Our task is to find the strain along [001] under uniaxial stress at which BeI2 (Ibam) has a density of 4.496 g/cm³, within 0.004 g/cm³. We shall do this by running MACE-MPA-0+D3(BJ) calculations in MACE 0.3.16. We are limited to a fixed set of settings here, namely -0.8, 0, +0.8 and +1.6 %, so no other values can be chosen.

The first run, at 0 %, gives 4.525 g/cm³.

At the moment the value is too high. It helps to recall that stretching a crystal usually lowers its density. Following this, we choose +1.6 %, and the result is 4.462 g/cm³.

A linear estimate from the last two runs points to about +0.74 %. The nearest setting we can use is +0.8 %, and it gives 4.494 g/cm³.

This lies within the tolerance, so the search is finished after three runs.